# Si2Ge2Sn (R3m): density controlled by pressure

Target: a density of 4.41 g/cm³ ± 0.01 g/cm³ for Si2Ge2Sn (R3m). Setting varied: pressure. Method: PBEsol, run in VASP. Only the settings 0, 1, 2 and 4 GPa are available for runs.

Starting at 1 GPa, the result is 4.48 g/cm³.

0 GPa is chosen next, because the value is too high and pressure raises the density. It gives 4.41 g/cm³. This matches the target of 4.41 g/cm³ within the tolerance, so the search ends after two runs.